For BN (P6_3/mmc), we seek the biaxial strain in the (0001) plane that yields a volume per atom of 8.6 Å³ to within 0.1 Å³, by means of r2SCAN+rVV10 calculations in VASP. The search is restricted to the discrete settings -1.5, 0, +1.5 and +3 %.

The search begins at 0 %, where the value is 8.8 Å³.
The present value is too high. Because stretching a crystal usually gives it more volume, the appropriate next setting is −1.5 %, and this yields 8.6 Å³.
The target is reproduced within the tolerance, and the search terminates at this point.